### Finding the share of Al replaced by Ga that gives Al4TeSeS2 (single layer) the wanted film height

The task here is to find the share of Al replaced by Ga at which Al4TeSeS2 (single layer) has a film height of 5.05 Å, allowing 0.01 Å either way. The calculations use PBE in the unnamed code. For this question, I am limited to 0, 12.5, 62.5, 87.5 and 100 %.

At 12.5 % the calculation gives 5.13 Å.

Since the result lies above the target and one run says nothing about the direction, I add a run at 0 %, which gives 5.17 Å.

The last step went the wrong way, so I try 62.5 %, on the other side. It gives 5.10 Å.

The direction was right and the step too small. At 87.5 %, further on, the value is 5.07 Å.

Going in the same direction, I try 100 % next, since the last step did not go far enough. It gives 5.05 Å.

That meets the tolerance, and the search is complete.